Problem: at which biaxial strain in the (010) plane does the density of Ti3VSi3Ge (Pm) reach 5.21 g/cm³, to within 0.01 g/cm³? We answer this with PBEsol calculations in VASP 6.6.1. Keep in mind that calculations are available only at -1, 0, +1 and +2 %, so the answer has to be one of these settings.

A first run at +1 % gives 5.10 g/cm³.

So far the result is too low. Recall that stretching a crystal usually lowers its density. Following that, we try −1 % next and obtain 5.21 g/cm³. That is within the tolerance, which ends the search after two runs.